For ZnGeN2 (Pna2_1), the biaxial strain in the (001) plane is varied until the band gap comes to 1.55 eV within 0.02 eV. Runs use GPAW with PBEsol. Structure relaxation was done separately, with PBE. Calculations can be run at -2, -1, 0, +1 and +2 % and at no other settings.

The first run, at 0 %, gives 1.66 eV. The result lies above the target, and a single run gives no direction. The run at +2 % gives 1.50 eV. The linear estimate from the last two runs is about +1.4 %. The next run uses the nearest available setting, +1 %, and gives 1.61 eV. The search ends without a match: the results for +1 % and +2 %, adjacent settings, lie on either side of 1.55 eV, yet both miss the tolerance. +2 % comes closest, giving 1.50 eV. Interpolating linearly between them gives about +1.5 %.